A target formation energy among crystals that contain gallium

Which of 15 crystals that contain gallium has a formation energy of -0.38 eV/atom, within 0.04 eV/atom? We calculate formation energy for one candidate at a time, at the PBEsol level with VASP 6.6.1. From earlier calculations, the volume per atom of every candidate is already known and is given in the following table.

| candidate | volume per atom (Å³) |
|---|---|
| ScAlGa2N4 (Cmmm) | 9.602 |
| SrGa2As2 (P2_1/c) | 23.585 |
| Y3ScGa2N6 (Cm) | 14.670 |
| AlGa7Sb8 (Pmm2) | 28.637 |
| Al2GaAu3Te6 (Cm) | 30.203 |
| Li2GaRh (F-43m) | 12.931 |
| Al2GaBi3 (Imm2) | 31.925 |
| AlGa2SbN4 (P-4m2) | 12.585 |
| GaIn2BiSb2 (Imm2) | 33.663 |
| Al3GaSb2As2 (R3m) | 26.032 |
| Al2Ga5As6P (R3m) | 22.389 |
| Ga3Sb2As (P-4m2) | 26.546 |
| Ga3In4Sb7 (R3m) | 32.046 |
| Al3Ga2As2P3 (Cm) | 21.279 |
| Al2Ga2InAs5 (Imm2) | 23.816 |

For crystals that contain gallium, earlier results show that a larger volume per atom mostly goes with a higher formation energy. This trend guides the choice of the next candidate.

We begin with Al3Ga2As2P3, obtaining -0.45 eV/atom.

A larger volume per atom is needed, and Al2Ga5As6P (22.389 Å³) is calculated next, returning -0.36 eV/atom.

With a result of -0.36 eV/atom, Al2Ga5As6P reaches the target of -0.38 eV/atom in two runs.